This search looks for the strain along [001] under uniaxial stress that gives ZnCdSeS (Pmm2) a minimum direct gap of 1.909 eV, within 0.004 eV. All runs use r2SCANh in VASP 6.6.1. Relaxation of the structures preceded these runs and used PBE. The choice is limited to -1.6, -0.8, 0, +0.8 and +1.6 %. Runs at other settings are not possible.

The first run is at 0 %. It gives 1.957 eV. This is too high. One run does not show which way to go, so a second run is made at −0.8 %. It gives 1.978 eV.

A straight line through the last two runs reaches the target at about +1.83 %. The nearest available setting is +1.6 %. It gives 1.911 eV. The value is within the tolerance. The target was 1.909 eV. Runs made: three runs.